Runs with LDA in SIESTA search for the biaxial strain in its plane that brings the band gap of WMoS4 (single layer) to 1.4 eV, within 0.1 eV. At 0, +0.75, +1.5 and +2.25 % a run is possible, and at no other setting.

Run one: 0 %, giving 1.9 eV. Already at an end of the range, the first run gave a value that is too high. That leaves settings on one side only. Next is +0.75 %, which gives 1.8 eV. Going the same way, the search continues at +2.25 %. Result: 1.4 eV. Close enough to 1.4 eV. The search stops after three runs.